Target: a density of 5.654 g/cm³ for Cd2TeSe (Cm), within 0.005 g/cm³. Parameter: strain along [010] under uniaxial stress. Method: r2SCAN in VASP 6.6.1. Calculations are available only at the following settings: -3, -1.5, 0, +1.5 and +3 %.

A first calculation at 0 % yields 5.596 g/cm³. The last value is too low. Because stretching a crystal usually lowers its density, the search moves to -1.5 %. The result there is 5.622 g/cm³. A straight line through the last two runs reaches the target at about -3.3 %. The nearest available setting is -3 %, which gives 5.652 g/cm³. This meets the target of 5.654 g/cm³ within the tolerance, and the search stops here.